Adjusting the biaxial strain in the (0001) plane to set the band gap of Mo4Te7Se (P3m1)

We sought the biaxial strain in the (0001) plane at which the band gap of Mo4Te7Se (P3m1) reaches 0.367 eV, within 0.010 eV, using r2SCAN calculations in GPAW 26.7.0. Structural relaxation preceded these calculations and was done with rev-vdW-DF2. Runs can be carried out only at 0, +0.5, +1 and +1.5 %, with no intermediate settings.

The first run, at 0 %, gives 0.526 eV. With the first run placed at one end of the range of settings and its result too high, all remaining candidates lie on a single side. Among them, +0.5 % comes next, and it gives 0.443 eV. A straight line through the last two runs reaches the target at about +0.96 %. The nearest available setting is +1 %, which gives 0.362 eV. With this result inside the tolerance, the search stops, having taken three runs in total.